**Memo: minimum direct gap requirement and candidate selection among crystals that contain nitrogen**

Using the unnamed code with HSEsol, 8 crystals that contain nitrogen are screened one at a time for a minimum direct gap of 4.2 eV, within 0.2 eV. Relaxation of the crystal structures had been carried out with rVV10 beforehand. Known values of mean atomic mass for all candidates are given in the following table.

| candidate | mean atomic mass (u) |
|---|---|
| AlB5N6 (P-6m2) | 13.8 |
| AlBN2 (P3m1) | 16.5 |
| Al2B2PN3 (P-6m2) | 18.6 |
| InB2N3 (C2/m) | 29.7 |
| BN (P6_3/mmc) | 12.4 |
| GaB3P2N2 (Pmm2) | 24.0 |
| GaB3As2N2 (Pmm2) | 35.0 |
| Ga2BrN (P3m1) | 58.3 |

Among crystals that contain nitrogen, a higher mean atomic mass has mostly gone with a smaller minimum direct gap in earlier results, and the search uses this as a guide.

First up is InB2N3, at 1.1 eV. That is too low, so a crystal with a lower mean atomic mass is next: AlB5N6, with a mean atomic mass of 13.8 u. It gives 4.6 eV. Drawing a straight line through the last two points places the target near a mean atomic mass of 15.6 u. AlBN2 (16.5 u) is nearest among those left and gives 3.1 eV. After three runs, the search ends without a candidate. The guiding rule and the data collected place the required mean atomic mass between 13.8 u and 16.5 u, and no remaining untried candidate lies there. Closest result: AlB5N6, with 4.6 eV.